Among 9 crystals of space group P2_1/m, we look for one whose minimum direct gap equals 2.173 eV, within 0.200 eV, calculating one candidate after another with HSE06@PBE in GPAW. A relaxation with PBE precedes these calculations and supplies the crystal structures.

For all candidates, the mean atomic mass is available beforehand, as listed below.

| candidate | mean atomic mass (u) |
|---|---|
| Y2Si2O7 | 31.45 |
| Li4H3ClO3 | 10.38 |
| BSbO3 | 36.11 |
| CsAsH2O4 | 34.23 |
| LaLuSe3 | 110.16 |
| LaLuS3 | 82.01 |
| BaCNClO | 42.96 |
| Li4H3IO3 | 18.70 |
| Li4H3BrO3 | 14.43 |

Earlier results for crystals of space group P2_1/m show that those with a higher mean atomic mass mostly have a smaller minimum direct gap. This guides the choice of the next candidate.

First, we calculate Li4H3ClO3 and obtain 6.406 eV.

To bring the result down toward the target, we choose a higher mean atomic mass: LaLuS3 with 82.01 u, giving 2.914 eV.

Too high, so we turn to LaLuSe3, whose mean atomic mass of 110.16 u is higher. It gives 2.279 eV.

This crystal is the one the search looks for, so the search ends here.